This section seeks, among 13 crystals that contain chlorine, a crystal whose minimum direct gap equals 1.002 eV to within 0.100 eV, with each candidate calculated in turn using rev-vdW-DF2 as implemented in Quantum ESPRESSO.

The formation energy of each candidate, known from earlier calculations, is listed in the following table.

```
candidate           formation energy (eV/atom)
Ge2NCl (Pmn2_1)                        -0.2546
HfCdCl6 (R-3m)                         -1.6304
LiCl (CsCl type)                       -1.7213
CuBiNCl (R3m)                           0.1328
Ge3SnCl8 (P-6m2)                       -0.8229
GeSnCl4 (C2/m)                         -1.0223
Ga2PCl (R3m)                           -0.3877
BaSnCl4 (R-3m)                         -1.9565
SnPbCl4 (R-3m)                         -1.2030
LiAgCl2 (P4/mmm)                       -1.2320
BaSnPCl (R3m)                          -1.2605
CdGe2Cl6 (P-3m1)                       -1.0276
Cd3Bi2S2Cl8 (C2/m)                     -1.0064
```

For crystals that contain chlorine, earlier results indicate that a higher formation energy mostly comes with a smaller minimum direct gap. This relation is used to direct the search. The search opens with Ga2PCl, for which the minimum direct gap comes to 1.665 eV. Since this is too high, a crystal with a higher formation energy is taken next: Ge2NCl, with a formation energy of -0.2546 eV/atom, which gives 1.064 eV. This crystal is therefore the one that was sought, and the search ends here.